Calculations with PBE in FLEUR are used to find the biaxial strain in the (0001) plane at which the minimum direct gap of BaTiO3 (R3m) comes to 3.193 eV, within 0.020 eV. Calculations can be carried out only at the following settings: -1.6, -0.8, 0, +0.8 and +1.6 %.

A first run was made at 0 %, giving 3.062 eV. The result is too low. Since one run does not show which way to go, a second run was made at -1.6 %, giving 2.884 eV. Since the last step moved away from the target, a run on the other side, at +1.6 %, was made and gave 3.192 eV. As the target is reached within the tolerance, the search is stopped. Three runs were made in all.